The aim is to find, among 8 crystals of four elements, one with an effective hole mass of 1.6 mₑ to within 0.1 mₑ. I compute the effective hole mass for one candidate at a time using PBE+D3(BJ) in CP2K 2026.2. For the crystal structures, I relied on a prior relaxation performed with LDA. The band gap of each candidate is known from earlier calculations and is listed in the table below.

```
candidate	structure	band gap (eV)
Zn4Si3GeN8	P1	3.32
Zn4SiGe3N8	P1	2.53
Zn2SiGeN4	Pc	2.93
Al4Cd2Se7S	R3m	1.63
Al3GaSbAs3	Cm	0.92
AlIn3As3P	R3m	0.43
NaAg2SbS4	I-42m	0.62
Na2CdSe2O6	R-3m	4.00
```

Among crystals of four elements, a larger band gap has mostly gone with a larger effective hole mass in earlier results, and I rely on this to choose among the candidates.

For the first candidate, Zn4SiGe3N8, the calculation gives 0.7 mₑ. Since the value is too low, the next candidate should have a larger band gap. I take Zn4Si3GeN8 (3.32 eV), which yields 1.6 mₑ. This crystal is the one sought, as its value is close enough to 1.6 mₑ to meet the tolerance.